Biaxial strain in the (001) plane needed for a chosen band gap in NaLiO (P4/nmm)

This search finds the biaxial strain in the (001) plane for which the band gap of NaLiO (P4/nmm) equals 3.59 eV within 0.01 eV. Calculations: PBE+D3(BJ), SIESTA 5.4.2. The search is limited to -2.4, -1.6, -0.8 and 0 %. Runs at other settings are not possible.

At 0 %, the first run gives 3.53 eV. After a first run at the end of the range that came out too low, only one direction is left. -0.8 % gives 3.59 eV. This is within the tolerance, so the search ends.